For AlBPN (P-6m2), we look for the pressure at which the minimum direct gap comes to 0.703 eV, allowing a deviation of 0.006 eV. Each run uses PBE+D3(BJ) in Quantum ESPRESSO. Calculations are available only at the following settings: 0, 1, 2 and 4 GPa.

At 0 GPa, the first result is 0.774 eV.

Our first choice was an extreme setting, and it produced a value that is too high. Only one side of the range is left to search. Running 2 GPa gives 0.706 eV.

With this result inside the tolerance, the search ends after two runs.